We want the lattice parameter a of ZrTiPb2O6 (Fm-3m) to be 8.07 Å, give or take 0.01 Å. The setting we change is the pressure. Each run is a MACE-MPA-0 calculation in MACE. Pick from 0, 2.5, 5 and 7.5 GPa. Those are the only settings we can run.

First run: at 0 GPa, we get 8.17 Å.

With the value too high, we look to what we know: pressure usually shortens the lattice parameters. This points to 5 GPa, which gives 8.10 Å.

Using a straight line through the last two runs, we expect the target near 7.1 GPa. The closest setting is 7.5 GPa, and it gives 8.06 Å.

That falls within the tolerance. We are done after three runs.